### Searching crystals that contain indium for a target minimum direct gap

The aim here is to find, among 10 crystals that contain indium, one with a minimum direct gap of 5.178 eV to within 0.060 eV. Each candidate gets its own r2SCANh calculation in VASP 6.6.1, one after the other. For the geometry, we relied on structures relaxed earlier with HSE06.

The table gives the known mean atomic mass of each candidate.

<table>
<tr><th>candidate</th><th>mean atomic mass (u)</th></tr>
<tr><td>ScInS2 (R3m)</td><td>55.97</td></tr>
<tr><td>In3Os (P4_2/mnm)</td><td>133.67</td></tr>
<tr><td>In2S3 (R-3c)</td><td>65.16</td></tr>
<tr><td>La2ScInO6 (P2_1/c)</td><td>53.36</td></tr>
<tr><td>GaInS2 (R3m)</td><td>62.17</td></tr>
<tr><td>Zn2InCuS4 (I-42m)</td><td>54.67</td></tr>
<tr><td>GaInP2 (P3m1)</td><td>61.62</td></tr>
<tr><td>In3Ru (P4_2/mnm)</td><td>111.38</td></tr>
<tr><td>YInS2 (R3m)</td><td>66.96</td></tr>
<tr><td>Ga3In2As5 (Imm2)</td><td>81.34</td></tr>
</table>

We lean on earlier results for crystals that contain indium, in which a higher mean atomic mass mostly goes together with a smaller minimum direct gap.

Starting with In2S3, we get a minimum direct gap of 1.861 eV.

That is too low, so we moved to a crystal with a lower mean atomic mass: La2ScInO6, at 53.36 u. It gives 5.190 eV.

With that, we have found the crystal we wanted, and no further candidates need checking.